I want to know at which biaxial strain in the (001) plane the volume per atom of In4Se3S3 (P2/m) reaches 23.589 Å³, within 0.090 Å³. I answer this with r2SCAN+D3(BJ) calculations in the unnamed code. The available runs cover -3, -1.5, 0, +1.5 and +3 % and nothing in between.

The first run, at +3 %, gives 25.163 Å³.

With the value too high, I used what is known from physics: stretching a crystal usually gives it more volume. That pointed me to +1.5 %, and the run gave 24.739 Å³.

From a straight line through the last two runs I expect the target near −2.6 %, so I go to −3 %, the closest available. The result is 23.375 Å³.

The runs at −3 % and +1.5 % bracket the target. Next is 0 %, between the two: 24.295 Å³.

The target lies between the results at −3 % and 0 %, so I run −1.5 %, between them. It gives 23.839 Å³.

Neither −3 % nor −1.5 % gives a result within the tolerance, although these neighbouring settings bracket the target of 23.589 Å³. −3 % is the closer of the two, with 23.375 Å³. If the value changes linearly between them, the target lies at about −2.3 %.